# Selecting from crystals of space group R3c that contain sulfur by formation energy

We search 10 crystals of space group R3c that contain sulfur for a formation energy of -0.18 eV/atom, within 0.03 eV/atom, with one PBEsol calculation in GPAW per candidate.

Earlier calculations give the following values of mean nearest-neighbour distance for the candidates.

| candidate | mean nearest-neighbour distance (Å) |
|---|---|
| NaVS3 | 2.273 |
| NaSbS3 | 2.511 |
| Au3PS3 | 2.247 |
| AlInS3 | 2.421 |
| Cu3PS3 | 2.198 |
| Ag3PS3 | 2.269 |
| TaAgS3 | 2.355 |
| AlGaS3 | 2.384 |
| SiPbS3 | 2.220 |
| KTaS3 | 2.469 |

Earlier results for crystals of space group R3c that contain sulfur show that those with a larger mean nearest-neighbour distance mostly have a lower formation energy, which guides the choice.

The first candidate, NaVS3, gives -0.75 eV/atom.

Being too low, the result calls for a smaller mean nearest-neighbour distance. Cu3PS3, with 2.198 Å, gives -0.17 eV/atom.

The search therefore ends here, with this crystal as the one sought.